Here we look for a crystal with an elastic constant C11 of 176.22 GPa, within 10.00 GPa, among 14 crystals that contain indium. One candidate at a time is calculated with PBEsol using VASP. The table below collects the volume per atom for all candidates, known from earlier calculations.

```
candidate           volume per atom (Å³)
InNi2Cu (I4/mmm)                    12.8
InCd2CuS4 (I-42m)                   22.7
AlIn2As3 (P3m1)                     26.4
GaIn5SbP5 (P3m1)                    25.9
Y2AlInN4 (R3m)                      12.4
ScInN2 (I4_1/amd)                   11.9
Li2MgIn (Heusler)                   18.2
InTlSe2 (I4/mcm)                    27.2
InAu2Pd (I-4m2)                     17.0
InAuSb2 (P-4m2)                     31.5
AlGa2InP4 (P-4m2)                   21.4
Al2Ga3InN6 (P-4m2)                  11.7
Y2AlInN4 (P-4m2)                    14.7
InAg2Ge (Heusler)                   18.9
```

For crystals that contain indium, earlier results show a common pattern: when the volume per atom is larger, the elastic constant C11 is mostly lower. Let's use that to pick candidates.

First on the list is Li2MgIn, which gives an elastic constant C11 of 45.00 GPa. Because the result is too low, we choose Al2Ga3InN6, whose volume per atom of 11.7 Å³ is smaller. Its result is 344.50 GPa. Next, we draw a straight line through the last two results. It meets the target near a volume per atom of 15.4 Å³, so we take Y2AlInN4 (P-4m2), the closest remaining candidate at 14.7 Å³, and get 219.94 GPa. A straight line through the last two results puts the target at a volume per atom of about 15.8 Å³. Among the crystals left, InAu2Pd comes nearest (17.0 Å³), and it gives 176.75 GPa. This is the crystal we were looking for, so the search is finished.